Our task is to find, among 11 crystals of space group F-43m, a crystal whose minimum direct gap equals 3.80 eV within 0.10 eV. Calculations with HSE06 in VASP are carried out for one candidate at a time. Before these calculations, the structures were relaxed with a different method, PBEsol. We have at our disposal the mean atomic mass of each candidate, listed in the table below.

```
candidate,mean atomic mass (u)
LiAlCo4Se8,64.4
CaLiHfNbO6,41.4
ZrSi5N8,24.6
TiSi5N8,21.5
HfSi5N8,30.8
BaSrHfSnO6,61.8
SiGeO4,27.5
CsCaHfNbO6,54.0
BaSrZrTiO6,46.0
BaZrTiSnO6,49.1
BaSrTiPbO6,57.6
```

Earlier results for crystals of space group F-43m show that those with a higher mean atomic mass mostly have a smaller minimum direct gap. This guides the choice of the next candidate.

The first candidate is TiSi5N8. Its minimum direct gap comes out as 4.63 eV.

The value lies above the target, which points to a crystal with a higher mean atomic mass. For SiGeO4, with 27.5 u, the result is 6.24 eV.

Contrary to the guide, the value for SiGeO4 departs from the target. The mean atomic mass does not account for everything, and the search is continued. Since the value is too high, the next candidate should have a higher mean atomic mass. We choose BaSrTiPbO6 (57.6 u), which gives 3.27 eV.

Assuming a straight-line relation between the last two results, we arrive at a mean atomic mass of about 52.2 u. Taking CsCaHfNbO6, at 54.0 u the nearest remaining, we find 3.84 eV.

The target is met by CsCaHfNbO6, at 3.84 eV. In all, four runs were needed.